### Finding the biaxial strain in its plane that gives SbAsTe2Se (single layer) a chosen film height

For SbAsTe2Se (single layer), we search for the biaxial strain in its plane that brings the film height to 6.395 Å, accepting any result within 0.020 Å. All runs use PBEsol in VASP 6.6.1. Runs are available at 0, +1.5, +3 and +6 % and at no other settings.

Starting at 0 %, we get a result of 6.796 Å. With the first run at a limit of the range and its value too high, the remaining choices all lie on one side. The run at +1.5 % yields 6.692 Å. At +6 %, the available setting closest to the linear estimate of +5.8 % from the last two runs, the result is 6.384 Å. That is within the tolerance, and the search stops here, after three runs in total.